# Bulk modulus as the selection criterion among crystals that contain silver

Among 13 crystals that contain silver, one with a bulk modulus of 69 GPa, within 4 GPa, was sought. Candidates were calculated one after another with PET-OMat-S in UPET.

Values of formation energy for all candidates were available from earlier calculations and are tabulated below.

| candidate | structure | formation energy (eV/atom) |
|---|---|---|
| Ag2PtIr3 | P4mm | 0.07 |
| Co3NiCu3Ag | P-6m2 | 0.22 |
| CuAgPd2 | Heusler | −0.03 |
| Cu3Ag | Pmmn | 0.08 |
| CdAg2SnTe3S | Cm | −0.26 |
| AlCuAgPt | Pmmm | −0.37 |
| GaAgSe2 | I-42d | −0.45 |
| Y2AlAg5 | R-3m | −0.28 |
| InAgAu2Sn4 | P2/m | −0.06 |
| Ni3Ag2Sn2 | C2/m | 0.04 |
| Al4AgAu | Cccm | −0.09 |
| Al3Cu2Ag | P4/mmm | −0.12 |
| AgMo | P2_1/m | 0.40 |

The choice of candidates followed a trend seen in earlier results for crystals that contain silver: where the formation energy was higher, the bulk modulus was mostly higher as well.

Candidate 1, Co3NiCu3Ag, gave a bulk modulus of 153 GPa. The result lay above the target. The next candidate, CdAg2SnTe3S, had a lower formation energy (−0.26 eV/atom) and gave 38 GPa. A linear estimate from the last two results placed the target near a formation energy of −0.13 eV/atom. The closest candidate left was Al3Cu2Ag, at −0.12 eV/atom, which gave 101 GPa. Search outcome: no match after three runs. Expected formation energy of the wanted crystal, from the data and the search rule: −0.26 eV/atom to −0.12 eV/atom. Untried candidates in that range: none. Closest result: CdAg2SnTe3S, 38 GPa.